Among 14 crystals with the Heusler structure that contain silicon, the aim was to find one with a mean nearest-neighbour distance of 2.46 Å within 0.01 Å. The mean nearest-neighbour distance was calculated for one candidate at a time with SevenNet-l3i5 in SevenNet 0.13.0. The following table gives the mean atomic mass of each candidate, which was available beforehand.

\begin{tabular}{lr}
\hline
candidate & mean atomic mass (u) \\
\hline
MnRu2Si & 71.3 \\
Co2WSi & 82.4 \\
Mn2FeSi & 48.5 \\
MnNi2Si & 50.1 \\
MnFe2Si & 48.7 \\
Co2MoSi & 60.5 \\
CoNi2Si & 51.1 \\
Ni2ReSi & 82.9 \\
Ru2SiAs & 76.3 \\
Zn2FeSi & 53.7 \\
CrCo2Si & 49.5 \\
MgIr2Si & 109.2 \\
Zr2TiSi & 64.6 \\
VNi2Si & 49.1 \\
\hline
\end{tabular}

Candidates were selected using the trend found earlier for crystals with the Heusler structure that contain silicon: a higher mean atomic mass mostly came with a larger mean nearest-neighbour distance.

A first calculation for Zr2TiSi yielded a mean nearest-neighbour distance of 2.88 Å.

The next candidate, Mn2FeSi, was chosen for its lower mean atomic mass of 48.5 u, because the previous value was too high. It gave 2.43 Å.

A linear estimate from the two most recent results put the target near a mean atomic mass of 49.6 u. The closest remaining candidate was CrCo2Si, with 49.5 u, which yielded 2.44 Å.

The next candidate, Zn2FeSi, was chosen for its higher mean atomic mass of 53.7 u, because the previous value was too low. It gave 2.64 Å.

Fitting a straight line to the last two points gave a mean atomic mass of roughly 49.9 u for the target. The candidate nearest to this, MnNi2Si (50.1 u), gave 2.46 Å.

This crystal was therefore the one sought, and the search ended.